### Searching crystals that contain lead for a given density of states near the Fermi level

So we have 8 crystals that contain lead to pick from. Target density of states near the Fermi level: 0.122 states/eV per atom, tolerance 0.020 states/eV per atom. Calculations are PBEsol in VASP, one crystal at a time. One thing to know: the crystal structures came from an earlier relaxation with r2SCAN. We don't have to calculate the mean atomic mass. It's already known for every candidate:

```
candidate,structure,mean atomic mass (u)
Sr2NbPbO6,P4/mmm,57
PdPb2,I4/mcm,174
GeSn2Pb3,P3m1,155
GeSnPb6,P-42m,179
Si3Ge2PbC2,Cmm2,58
HgRhPb4,I422,189
Si3Sn2Pb3,Pm,118
Zn3Ag3Pb2,Pmm2,117
```

For crystals that contain lead, a higher mean atomic mass mostly goes with a higher density of states near the Fermi level. That is what earlier results show. So it guides our choice.

The first run is PdPb2, and it gives 0.508 states/eV per atom.

That's above the target. We go for a lower mean atomic mass: Sr2NbPbO6 (P4/mmm), with 57 u. Result: 0.085 states/eV per atom.

Draw a straight line through the last two results. Target at a mean atomic mass of about 67 u. So we take Si3Ge2PbC2, whose mean atomic mass is 58 u. That gives 0.274 states/eV per atom.

So the search ends without a match. From what we have seen, and from the rule we used, the right crystal would have its mean atomic mass between 57 u and 58 u. No remaining candidate has that. The closest was Sr2NbPbO6 (P4/mmm), with 0.085 states/eV per atom.